Which crystal should we pick? The candidates are 14 crystals that contain aluminium. The goal is a band gap of 1.834 eV, within 0.100 eV. We compute the band gap of each candidate separately, with B3LYP in VASP 6.6.1. The structures used here were not relaxed with the same method. They had been relaxed with PBE first.

Each candidate's mean atomic mass is known in advance. The table gives it:

| candidate | structure | mean atomic mass (u) |
|---|---|---|
| YSc2AlGaInN6 | C2 | 39.53 |
| ScAl2N3 | Cmc2_1 | 23.49 |
| Al3InAs4 | Pm | 61.93 |
| AlGaIn2N4 | P-42m | 47.80 |
| AlGa3SbAs2P | Pm | 67.34 |
| AlFeN2O8 | C2 | 19.90 |
| ScAl2BiO6 | R3 | 40.39 |
| ScAl2N3 | Cm | 23.49 |
| AlIn5P6 | P3m1 | 65.58 |
| Al2InN3 | Cm | 35.13 |
| GaAl3As4 | Pm | 56.29 |
| AlInN2O8 | C2 | 24.82 |
| Sc6AlInN8 | Pm | 32.72 |
| Al3BAs4 | Pm | 48.93 |

Among crystals that contain aluminium, a higher mean atomic mass mostly goes with a smaller band gap. This guides our choice.

Our first calculation is for ScAl2N3 (Cm). It gives 5.324 eV.

Since the value exceeds the target, the next candidate should have a higher mean atomic mass. This is AlIn5P6, at 65.58 u, which yields 1.852 eV.

So this is the crystal that matches the target of 1.834 eV. The search ends.